The aim here is to find the biaxial strain in the (001) plane at which the volume per atom of Ni3Sn2Sb2 (C2/m) reaches 17.9 Å³, within 0.1 Å³. The calculations use r2SCAN in the unnamed code. Only the settings -1, 0, +1 and +2 % were available for the calculations.

Starting with +1 %, we get 18.3 Å³.

The value so far is too high. Since stretching a crystal usually gives it more volume, the next setting should lie on the side that corrects this, so we try −1 %, which gives 17.9 Å³.

With this result inside the tolerance, we can stop the search.